At which strain along [11-20] under uniaxial stress does the density of MoN (NiAs type) reach 9.18 g/cm³, within 0.01 g/cm³? We answer this with PBEsol calculations in VASP 6.6.1. Runs can be performed at 0, +1.5, +3 and +4.5 %, but not at any intermediate setting.

Our first run is at 0 % and gives 9.32 g/cm³.
Given that stretching a crystal usually lowers its density, we step from a result that is too high to +3 %. There we find 9.18 g/cm³.
That result meets the target of 9.18 g/cm³ within the tolerance, and we stop after two runs.